Among 8 crystals of space group P2/m that contain sulfur, a crystal is sought whose maximum zone-centre phonon frequency without LO shift is 315.5 cm⁻¹ ± 0.9 cm⁻¹. Candidates are calculated one by one with rVV10 in the unnamed code.

The table lists the volume per atom of each candidate as obtained in earlier calculations.

```
candidate,volume per atom (Å³)
Sb4Te4SeS,31.58
Pt3SnSe4S4,21.65
HfPtS4,21.08
IrOsS4,18.33
HfPdS4,20.87
TiPdS4,19.38
NbPt3Se4S4,21.17
ZrPdS4,20.93
```

In earlier results for crystals of space group P2/m that contain sulfur, the maximum zone-centre phonon frequency without LO shift mostly falls as the volume per atom rises: a larger volume per atom goes with a lower maximum zone-centre phonon frequency without LO shift. The candidates are chosen accordingly.

Calculation begins with Sb4Te4SeS, which gives 171.2 cm⁻¹. The result falls short of the target. The next candidate has a smaller volume per atom: HfPdS4 (20.87 Å³), giving 327.4 cm⁻¹. From a straight line through the two latest results, the volume per atom sought is about 21.69 Å³, so Pt3SnSe4S4, whose volume per atom of 21.65 Å³ is nearest among those remaining, is calculated next. It gives 310.4 cm⁻¹. Since the value lies below the target, NbPt3Se4S4 is chosen for its smaller volume per atom of 21.17 Å³. It yields 321.1 cm⁻¹. Search for 315.5 cm⁻¹: closed without a match. The volume per atom sought lies between 21.17 Å³ and 21.65 Å³, as inferred from the results so far and from the search rule. No remaining candidate lies in that interval. Best result: 310.4 cm⁻¹, for Pt3SnSe4S4.